Among 11 crystals of space group Cm, the one sought has a density of 6.92 g/cm³, allowing 0.10 g/cm³. Its density is obtained candidate by candidate with PBEsol in the unnamed code.

Known values of mean atomic mass for all candidates are listed below.

| candidate | mean atomic mass (u) |
|---|---|
| Ga4SbAsP2 | 67 |
| Ge7SnPb4 | 121 |
| Cd3HgTeSe2S | 107 |
| SiGe7Sn2 | 77 |
| Al5In2SbAsP5 | 51 |
| Si4Ge4SnPbC2 | 63 |
| In5Sb2AsP2 | 95 |
| Si3Ge4Sn2C | 62 |
| AlGa4SbP4 | 55 |
| MgCoHg2O4 | 69 |
| Ga3SbAsP | 73 |

In earlier results for crystals of space group Cm, crystals whose mean atomic mass is higher mostly had a higher density. The search follows this rule within the family. A first calculation, for Ga3SbAsP, yields 5.14 g/cm³. The value is below the target. A candidate with a higher mean atomic mass, Cd3HgTeSe2S at 107 u, gives 6.17 g/cm³. With the result too low, Ge7SnPb4 is chosen for its higher mean atomic mass of 121 u. It returns 6.86 g/cm³. That value meets the target of 6.92 g/cm³, so this crystal is the one looked for.